Task: find the biaxial strain in the (0001) plane at which the density of CdCl2 (R-3m) reaches 3.98 g/cm³, within 0.01 g/cm³. Each trial is a PBE+D3(BJ) calculation in Quantum ESPRESSO 7.5. For this exercise, the available settings are limited to 0, +1, +2 and +3 %.

We start at 0 % and obtain 4.02 g/cm³.
So far the result is too high, and it is known that stretching a crystal usually lowers its density. The search therefore continues with +2 % and obtains 3.94 g/cm³.
The last two runs, joined by a straight line, point to about +1.0 %. At +1 %, the nearest setting available, the result is 3.98 g/cm³.
Since this is within the tolerance, no further runs are needed. In total the search took three runs.